The task is to find the pressure at which RbKBrF (Pmmm) has a band gap of 5.82 eV, within 0.01 eV, using HSE06@PBE calculations in GPAW 26.7.0. Before these calculations, the crystal structures had been relaxed with PBEsol. The search is confined to 0, 1, 2 and 3 GPa, as these are the only settings at which runs can be made.

At 2 GPa, the starting point, the result is 5.98 eV.

The value is above the target. With a single point the direction is unclear, so the next run is at 3 GPa, giving 6.06 eV.

The last two points, joined by a straight line, suggest about 0.0 GPa. Taking the nearest setting, 0 GPa, the result is 5.82 eV.

That is within the tolerance, so the search ends after three runs.